## Matching a wanted effective electron mass within crystals that contain magnesium

Which of 9 crystals that contain magnesium has an effective electron mass of 0.351 mₑ, within 0.008 mₑ? The effective electron mass is computed one candidate at a time with PBEsol+D3 in GPAW.

Previous calculations provide the band gap for each candidate, listed below.

```
candidate            band gap (eV)
MgS (rock salt)               2.76
MgSe (wurtzite)               2.63
MgO (rock salt)               4.81
Li4Mg4Bi3As (P-43m)           0.60
Li4Mg4BiAs3 (P-43m)           0.57
Mg3ZnSe4 (P-43m)              2.20
MgF2 (rutile)                 6.96
MgSe (rock salt)              1.81
Mg2AsI (R3m)                  0.75
```

The choice uses a trend from earlier results for crystals that contain magnesium: where the band gap is larger, the effective electron mass is mostly larger too.

Starting with MgF2: 0.522 mₑ.

Above the target. A smaller band gap is tried with MgO (4.81 eV), which gives 0.350 mₑ.

That is the one, so no further candidates need to be checked.